### Screening crystals of three elements for a target minimum direct gap

Among 15 crystals of three elements, the one with a minimum direct gap of 3.1 eV, within 0.2 eV, was sought by calculating one candidate after another with G0W0@HSE06 in VASP 6.6.1. The crystal structures used here had been relaxed beforehand with PBEsol. Known values of the mean atomic mass for all candidates are collected in the following table.

<table>
<tr><th>candidate</th><th>structure</th><th>mean atomic mass (u)</th></tr>
<tr><td>NbGaF8</td><td>Cmmm</td><td>31.46</td></tr>
<tr><td>RbMnSb</td><td>P4/nmm</td><td>87.39</td></tr>
<tr><td>Zr2N2O</td><td>I4/mmm</td><td>45.29</td></tr>
<tr><td>AgBiTe2</td><td>R3m</td><td>143.01</td></tr>
<tr><td>CsNa2P</td><td>Heusler</td><td>52.47</td></tr>
<tr><td>Al2AsP</td><td>Pmn2_1</td><td>39.96</td></tr>
<tr><td>B3PN2</td><td>Imm2</td><td>15.24</td></tr>
<tr><td>VCu3S4</td><td>P-43m</td><td>46.23</td></tr>
<tr><td>KTlO</td><td>C2/m</td><td>86.49</td></tr>
<tr><td>ZnCd3Se4</td><td>P-43m</td><td>89.81</td></tr>
<tr><td>B4AsP3</td><td>I-42m</td><td>26.39</td></tr>
<tr><td>NbTlF8</td><td>Amm2</td><td>44.93</td></tr>
<tr><td>AlBN2</td><td>P3m1</td><td>16.45</td></tr>
<tr><td>HgSnS2</td><td>P3m1</td><td>95.86</td></tr>
<tr><td>CsNa2As</td><td>Heusler</td><td>63.45</td></tr>
</table>

Since earlier results for crystals of three elements mostly pair a higher mean atomic mass with a smaller minimum direct gap, candidates were chosen with this in mind. Starting with NbTlF8, the calculation yields 5.9 eV. The value is too high, which points to a crystal with a higher mean atomic mass, and ZnCd3Se4, whose mean atomic mass is 89.81 u, yields 2.0 eV. Drawing a straight line through the last two points gives a mean atomic mass of roughly 77.15 u for the target, and the nearest remaining candidate, KTlO (86.49 u), yields 3.1 eV. This crystal meets the target within the tolerance and ends the search.